Among 12 crystals of space group P-6m2 that contain tungsten we look for a crystal whose maximum zone-centre phonon frequency without LO shift is 263 cm⁻¹ to within 20 cm⁻¹. Each candidate is calculated separately with MACE-MPA-0, using MACE.

Earlier calculations have already determined the bulk modulus of each candidate. These values are listed here.

| candidate | bulk modulus (GPa) |
|---|---|
| HfTiWC | 180.6 |
| Nb2W3C2N3 | 324.5 |
| VWN2 | 336.3 |
| VW4C5 | 460.4 |
| HfW4C5 | 405.6 |
| Ru4WMo3 | 275.9 |
| ZrW4C5 | 405.1 |
| Ni6WMo | 209.6 |
| W2Mo3N5 | 440.6 |
| TaCo6W | 244.3 |
| W2MoN3 | 461.1 |
| TaW4C5 | 456.2 |

The choice is guided by a trend seen in earlier results for crystals of space group P-6m2 that contain tungsten: where the bulk modulus is higher, the maximum zone-centre phonon frequency without LO shift is mostly higher. First, HfW4C5 is calculated, with a maximum zone-centre phonon frequency without LO shift of 666 cm⁻¹. A candidate with a lower bulk modulus should bring the value down. The next one is Ni6WMo, whose bulk modulus is 209.6 GPa, and it gives 219 cm⁻¹. From a linear estimate, the target corresponds to a bulk modulus of roughly 228.9 GPa. We therefore calculate TaCo6W, whose bulk modulus of 244.3 GPa is nearest to this, and obtain 266 cm⁻¹. With a result this close to 263 cm⁻¹, this crystal is the one looked for, and the search is complete.